LDA calculations in ABINIT 10.8.3, one candidate at a time, seek a band gap of 2.86 eV (within 0.08 eV) among 10 crystals of space group F-43m. All calculations use structures relaxed earlier with PBE. Known mean atomic mass of the candidates:

| candidate | mean atomic mass (u) |
|---|---|
| CaZrTiPbO6 | 48.2 |
| HfSiO4 | 45.1 |
| HfSnO4 | 60.2 |
| SiGeO4 | 27.5 |
| TiSiO4 | 23.3 |
| CsRbScInF6 | 49.2 |
| ZrSiO4 | 30.6 |
| MgZnAl4O8 | 23.3 |
| CaZrHfPbO6 | 61.3 |
| SnSiO4 | 35.1 |

Earlier results for crystals of space group F-43m show that a higher mean atomic mass mostly goes with a smaller band gap. This guides the choice among the candidates. The search starts with ZrSiO4, whose band gap comes out as 4.81 eV. Too high. Next is CaZrHfPbO6, whose mean atomic mass is higher at 61.3 u, giving 2.91 eV. The result is within the tolerance, and this crystal is the one sought.